NbSe2 (single layer): which biaxial strain in its plane gives a work function of 5.859 eV, to within 0.005 eV? Calculations with LDA in SIESTA should answer this. We are restricted to -1.5, -0.75, 0, +0.75 and +1.5 %. Any other setting cannot be run.

First run at 0 %: 5.881 eV.

Since the value is too high and one run cannot show the trend, a run at +1.5 % follows. It gives 5.927 eV.

Drawing a straight line through the last two points puts the target near −0.72 %. The closest setting on offer is −0.75 %. Result: 5.858 eV.

This is close enough to 5.859 eV, so the search ends here, after three runs.